This search covers 12 crystals that contain palladium. The goal is a mean nearest-neighbour distance of 2.342 Å within 0.030 Å, and candidates are calculated one after another using PET-OMAD-S in UPET 0.3.1. The candidates and their known mean atomic mass are listed below.

```
candidate              mean atomic mass (u)
PdSe (rock salt)                      92.70
Co2PdPtO4 (C2/m)                      60.42
BaPdTe (I4_1md)                      123.78
Ti2TaPd3Ge3 (Amm2)                    90.43
BaCaPd4Sb4 (I4/mmm)                  109.01
PdSi (zinc blende)                    67.25
BePd2 (I4/mmm)                        73.95
ScPdSb (half-Heusler)                 91.05
Hf2Pd (I4/mmm)                       154.47
Al4AuPd (R-3m)                        68.55
CsK3Pd2Cl8 (Fmmm)                     53.33
Sr2PdO3 (Immm)                        54.94
```

In earlier results for crystals that contain palladium, candidates with a higher mean atomic mass mostly showed a larger mean nearest-neighbour distance. That trend guides the selection here.

Run 1: BaPdTe, giving 2.957 Å.

Since the value is too high, the next choice is Co2PdPtO4, whose mean atomic mass of 60.42 u is lower. It yields 1.908 Å.

The last two results, joined by a straight line, indicate a mean atomic mass of about 86.63 u. The next candidate is therefore Ti2TaPd3Ge3, whose mean atomic mass of 90.43 u is closest, and the calculation gives 2.539 Å.

According to a straight line through the two most recent results, the target corresponds to a mean atomic mass of about 81.06 u. The candidate closest to this value is BePd2, with 73.95 u, and it produces 2.390 Å.

A straight line through the last two results suggests a mean atomic mass near 68.64 u. Al4AuPd, at 68.55 u, is the nearest remaining candidate and yields 2.541 Å.

The result for Al4AuPd moved away from the target, against the rule of thumb, so mean atomic mass is not all that counts. The search continues. To bring the value down toward the target, we try a lower mean atomic mass. PdSi, at 67.25 u, gives 2.331 Å.

This crystal meets the target of 2.342 Å within the tolerance, so it is the one we were looking for, found after six runs.